This search looks for the biaxial strain in the (100) plane at which the volume per atom of NbVO4 (Cmmm) equals 11.67 Å³ within 0.04 Å³. Each run is a MACE-MPA-0 calculation in MACE. Only the following settings can be used for a run: -2, -1, 0, +1 and +2 %.

I start at -2 %, which gives 11.28 Å³. The value so far is too low. Since stretching a crystal usually gives it more volume, I moved to 0 %, which gave 11.64 Å³. That is within the tolerance, so the search stops here.